Here the search runs over 12 crystals of space group C2 that contain phosphorus, seeking a Young's modulus of 255 GPa within 8 GPa. We compute one candidate at a time, with PET-OMat-S in UPET. Earlier calculations give the following values of formation energy for the candidates.

| candidate | formation energy (eV/atom) |
|---|---|
| Cd2Ge2As3P | -0.083 |
| Al2GaIn2P5 | -0.425 |
| Zn2Ge2AsP3 | -0.204 |
| Al2Ga2SbAsP2 | -0.370 |
| Al6Sb2As3P | -0.359 |
| Nb4AsP3 | -0.895 |
| TaNbP2 | -0.954 |
| Cd2Ge2Bi3P | 0.113 |
| Cd2Ge2Bi2AsP | 0.080 |
| Co6AsP | -0.183 |
| Al7Sb4P3 | -0.321 |
| Al2Ga2P3Cl3 | -0.630 |

In earlier results for crystals of space group C2 that contain phosphorus, candidates with a higher formation energy have mostly had a lower Young's modulus, which points the search in a useful direction.

We calculate Al2GaIn2P5 first and obtain 102 GPa.

To bring the value up, we pick TaNbP2, whose formation energy of -0.954 eV/atom is lower. This yields 281 GPa.

The linear estimate from the last two results places the target near a formation energy of -0.877 eV/atom. The closest remaining candidate is Nb4AsP3, at -0.895 eV/atom, which yields 252 GPa.

This is the crystal we were looking for, and the search ends here.